Sought among 10 crystals of four elements: an effective electron mass of 1.423 mₑ, within 0.050 mₑ. Candidates are calculated one at a time with vdW-DF2 in SIESTA 5.4.2. Structures were relaxed beforehand with PBEsol. Earlier calculations give the band gap of each candidate:

```
candidate,band gap (eV)
Y2HfTiO7 (Imma),2.969
TiZn2SnO6 (R3),2.716
MgZn4CdO6 (Cm),1.096
Al2Ga2SnO8 (C2/m),2.721
ScAlIn2O6 (R3),3.018
Y4Hf3TiO14 (R-3m),3.000
BaSrZr2O6 (Amm2),3.335
Ba3ZrTi2O9 (P4mm),1.845
Sr2TiPbO6 (I4/m),1.645
SnPb4TeSe4 (R3m),0.394
```

Among crystals of four elements, those with a larger band gap have mostly had a larger effective electron mass in earlier results, which guides the search.

Candidate 1 is TiZn2SnO6, with an effective electron mass of 1.289 mₑ. Since the result falls short, the next pick has a larger band gap: Y4Hf3TiO14 at 3.000 eV, yielding 1.393 mₑ. This crystal is the one looked for, and the search ends here.